We want the biaxial strain in the (001) plane at which the mean nearest-neighbour distance of HfTiW2Si4 (Pmm2) comes to 2.5671 Å, give or take 0.0020 Å, and we are finding it with LDA in VASP. For now, the set of settings we can run is limited to -1.2, 0, +1.2 and +2.4 %.

First up is the run at -1.2 %, which gives 2.5520 Å. Our current value is too low, and stretching a crystal usually moves its atoms apart. That tells us which side to search, so the next setting was 0 %, giving 2.5676 Å. This is close enough to the target of 2.5671 Å, and we stop after two runs. Between the runs, the value would hit exactly 2.5671 Å at roughly -0.04 %, going by interpolation.